This study addressed the pressure required for a lattice parameter c of 5.814 Å in La2O3 (P-3m1), within 0.020 Å. The lattice parameter c was calculated with PBEsol using VASP 6.6.1. Only the settings 0, 2.5, 5, 7.5 and 10 GPa were available for the calculations.

At 0 GPa, the initial run resulted in 6.036 Å.

Because pressure usually shortens the lattice parameters and the last result was too high, the search proceeded to 5 GPa. This run gave 5.877 Å.

A linear estimate based on the last two runs gave about 7.0 GPa, and the next calculation was made at the nearest setting, 7.5 GPa. It gave 5.802 Å.

With this value within the tolerance, the search ended.

The following table records every run described above, in chronological order.

```
pressure (GPa)  c (Å)
0               6.036
5               5.877
7.5             5.802
```